Using PBEsol in VASP 6.6.1, we search for the thickness of a film with (110) faces at which the mean nearest-neighbour distance of SiS2 (I-42d) equals 2.0924 Å within 0.0020 Å. Calculations can be run at 7.6, 9.5, 11.4 and 13.3 Å and at no other settings.

The first run, at 9.5 Å, gives 2.0842 Å. The value is too low, but a single run cannot tell which way to move. At 11.4 Å we get 2.0929 Å. The target, 2.0924 Å, is met within tolerance. Search complete.